Here we look for a crystal with a formation energy of -1.861 eV/atom, within 0.070 eV/atom, among 9 crystals of space group I4mm. One candidate at a time is calculated with r2SCAN+rVV10 using the unnamed code. Since the volume per atom of each candidate was calculated earlier, we can list it right away:

| candidate | volume per atom (Å³) |
|---|---|
| Mg5CdPb6O12 | 17.567 |
| BaTa2Al2Pb3O12 | 12.278 |
| BaSrCa2Sb2O | 28.809 |
| SnPbTeO2 | 19.464 |
| BaTi2PbO6 | 12.701 |
| ZnCdPb2O4 | 17.212 |
| CdGePb2O4 | 17.447 |
| SrIrGe3 | 20.022 |
| BaAl2Pb3Bi2O12 | 13.108 |

Among crystals of space group I4mm, those with a larger volume per atom have mostly shown a higher formation energy in earlier results. That rule guides the choice here. First on the list is CdGePb2O4, which gives a formation energy of -1.084 eV/atom. The value lies above the target. A crystal with a smaller volume per atom is therefore next: BaTi2PbO6, whose volume per atom is 12.701 Å³. It gives -3.047 eV/atom. Using a straight line through the two latest results, the estimate is a volume per atom of about 15.568 Å³. Of the candidates left, ZnCdPb2O4 (17.212 Å³) is closest, and its result is -1.113 eV/atom. Because the result is too high, we choose BaAl2Pb3Bi2O12, whose volume per atom of 13.108 Å³ is smaller. Its result is -1.827 eV/atom. Here we have found the crystal we wanted, after four runs.